## The pressure that gives Ti2PtMoSi4 (Pm) a chosen lattice parameter a

The search varies the pressure until the lattice parameter a of Ti2PtMoSi4 (Pm) matches 4.684 Å within 0.010 Å, using PBEsol in the unnamed code. Only the settings 0, 4, 8 and 16 GPa are available for this search.

A first run at 0 GPa returns 4.793 Å. The current value is too high. It is known that pressure usually shortens the lattice parameters. This points the search to 4 GPa, and the run there gives 4.732 Å.

A straight line through the last two runs reaches the target at about 7.1 GPa. The nearest available setting is 8 GPa, and it gives 4.679 Å. This result is close enough to 4.684 Å, and the search ends after three runs.